### Finding the biaxial strain in the (0001) plane that gives GaBAsP (P3m1) a target density

For GaBAsP (P3m1), we search for the biaxial strain in the (0001) plane that gives a density of 4.890 g/cm³ within 0.009 g/cm³, using LDA in GPAW. For this question, the data set offers runs at -2.4, -1.6, -0.8 and 0 % and nowhere else.

We start at 0 % and obtain 4.711 g/cm³. Because the value is too low and stretching a crystal usually lowers its density, the search chooses -0.8 % next. That run returns 4.772 g/cm³. A straight line through the last two runs reaches the target at about -2.35 %. The nearest available setting is -2.4 %, which gives 4.894 g/cm³. The result is close enough to the target, and no further run is needed.

This table collects the runs described so far and keeps their order of execution.

| strain (%) | density (g/cm³) |
|---|---|
| 0 | 4.711 |
| -0.8 | 4.772 |
| -2.4 | 4.894 |